Which biaxial strain in the (001) plane gives MgSc6CdC2 (Fm-3m) the density we want

Goal: find the biaxial strain in the (001) plane at which the density of MgSc6CdC2 (Fm-3m) is 3.69 g/cm³, give or take 0.01 g/cm³. The calculations are done with MACE-MPA-0 in MACE 0.3.16. The available settings are -1.5, 0, +1.5 and +3 %, and no others can be run.

Starting at 0 %, we get 3.76 g/cm³. So far the result is too high. The physics helps here: stretching a crystal usually lowers its density. Following that, we go to +3 %, which gives 3.61 g/cm³.

A linear estimate based on the last two runs lands at about +1.4 %. The run at the nearest setting, +1.5 %, gives 3.69 g/cm³. This is close enough to the target of 3.69 g/cm³, which ends the search after three runs.